I looked for the pressure that brings the lattice parameter a of Nb5CN4 (R-3m) to 3.091 Å, within 0.001 Å, using PBEsol in Quantum ESPRESSO. Keep in mind that runs are only possible at 0, 3, 6 and 9 GPa, so the answer has to be one of those settings.

Starting at 0 GPa, the result is 3.110 Å.

The value so far is too high. Since pressure usually shortens the lattice parameters, the next setting to try is 6 GPa, which gave 3.091 Å.

That's within the tolerance, so the search is done.